The search concerned 15 single layers. An effective electron mass of 0.489 mₑ, with a tolerance of 0.020 mₑ, was to be found, and the candidates were calculated one at a time at the PBEsol level with VASP 6.6.1. The table below gives the band gap of each candidate, as obtained in earlier calculations.

| candidate | band gap (eV) |
|---|---|
| Sn3SO6 | 2.174 |
| BiSb3S6 | 0.645 |
| LiSbBr4 | 1.995 |
| SbAsO4 | 3.506 |
| Hf2SnS3O3 | 1.186 |
| Ga5In3Se8 | 1.784 |
| BaSb2Te4 | 0.801 |
| GeSnBi4S8 | 0.541 |
| HfSn3Se4S4 | 0.340 |
| SnIBr | 2.108 |
| ZrHfBr2N2 | 1.762 |
| AlGaTl2Te2Se2 | 0.764 |
| ZnCdF4 | 3.864 |
| Al3GaIn4Se2S6 | 2.155 |
| ZnBiSbTe4 | 0.359 |

Earlier results for single layers show that those with a larger band gap mostly have a larger effective electron mass. This is used to guide the choice of candidates. The search was started with AlGaTl2Te2Se2. Its effective electron mass was found to be 0.162 mₑ. A result below the target was obtained, so SnIBr was selected, having a larger band gap of 2.108 eV. The calculation gave 0.277 mₑ. The value falls short of the target. Accordingly, SbAsO4, whose band gap is larger at 3.506 eV, was calculated next and yielded 0.569 mₑ. The value exceeds the target. Accordingly, Sn3SO6, whose band gap is smaller at 2.174 eV, was calculated next and yielded 0.541 mₑ. A result above the target was obtained, so Al3GaIn4Se2S6 was selected, having a smaller band gap of 2.155 eV. The calculation gave 0.331 mₑ. The search was stopped after five runs. As follows from the results collected and the rule applied, the wanted crystal should have a band gap between 2.155 eV and 2.174 eV. No candidate in this interval remains to be tried. Of the values obtained, 0.541 mₑ for Sn3SO6 came closest to 0.489 mₑ.